A crystal with the wanted density, picked from crystals that contain aluminium

Task: among 12 crystals that contain aluminium, find one with a density of 5.1 g/cm³ to within 0.1 g/cm³. Candidates are calculated one after another with r2SCAN in GPAW. The mean atomic mass of each candidate is already known:

```
candidate           mean atomic mass (u)
AlCuTeS (P-4)                       62.5
YAl2Si2 (P-3m1)                     39.8
Al12W (Im-3)                        39.0
La2TiAlSe6 (Fm-3m)                  82.6
Al8AsP7 (Cm)                        31.7
AlN (rock salt)                     20.5
CaTiAl2O6 (P4/mmm)                  23.8
ScAl2B5As8 (Cm)                     47.0
Y3Sc2AlN6 (P2/m)                    39.0
Al3Cu (P-3m1)                       36.1
Al2Ga3InSb6 (P3m1)                  92.4
Al2CuAgTe4 (I-42m)                  92.0
```

Among crystals that contain aluminium, a higher mean atomic mass mostly goes with a higher density in earlier results. We use that to guide the choice.

The first run is Al8AsP7, giving 2.5 g/cm³.

Below target. Next is Al2Ga3InSb6, with a higher mean atomic mass (92.4 u). Result: 5.1 g/cm³.

So this crystal is the one the search was after. Done after two runs.